At which thickness of a film with (10-10) faces does CdTe (wurtzite) have a minimum direct gap of 1.33 eV, within 0.03 eV? Calculations with PBE in GPAW provide the answer. The geometries entering these calculations come from an earlier relaxation with LDA. The calculations can only be run at the following settings: 3.9, 7.9, 11.8 and 15.7 Å.

The search begins at 3.9 Å, where the value is 1.82 eV. Since the first run, made at the end of the range, gave a value that was too high, every setting that could lower it lies on the same side. We take 11.8 Å next and find 1.34 eV. This is within the tolerance of the target, so the search ends here.